A crystal with a band gap of 1.638 eV, to within 0.060 eV, is to be found among 11 films that contain cadmium. Each candidate is calculated in turn with PBEsol in GPAW.

The following table lists the candidates together with their mean nearest-neighbour distance, taken from earlier calculations.

| candidate | crystal structure | film | mean nearest-neighbour distance (Å) |
|---|---|---|---|
| BaCd2Sb2(10-11) | P-3m1 | 7.3 Å | 2.9101 |
| Li7Al6Cd2(10-11) | – | 11 Å, Cd at the surface | 2.7116 |
| ZnBe3Cd2Te3Se3(10-10) | P31m | 18.3 Å | 2.3451 |
| CdTe(10-10) | wurtzite | 15.8 Å | 2.7679 |
| CaLaCd2(110) | Heusler | 8.1 Å | 3.2379 |
| MgCd2S3(100) | Pmn2_1 | 6.1 Å | 2.4310 |
| ZnCdTe2(11-20) | R3m | 8.8 Å | 2.6377 |
| CaMg2Cd3Au6(110) | – | 7 Å, Mg at the surface | 2.8503 |
| CdHg2Te2Se(010) | – | 14 Å, Se at the surface | 2.7108 |
| CdSnAs2(11-20) | R-3m | 8.0 Å | 2.7068 |
| ZnCd2SeS2(010) | Imm2 | 6.1 Å | 2.3889 |

Earlier results for films that contain cadmium show that those with a larger mean nearest-neighbour distance mostly have a smaller band gap. This was used to guide the choice of candidates.

First, MgCd2S3(100) is calculated, giving a band gap of 2.173 eV. Since the value is too high, a candidate with a larger mean nearest-neighbour distance is chosen. ZnCdTe2(11-20) (2.6377 Å) gives 1.621 eV. The target of 1.638 eV is matched within the tolerance by this crystal, and the search was closed after two runs.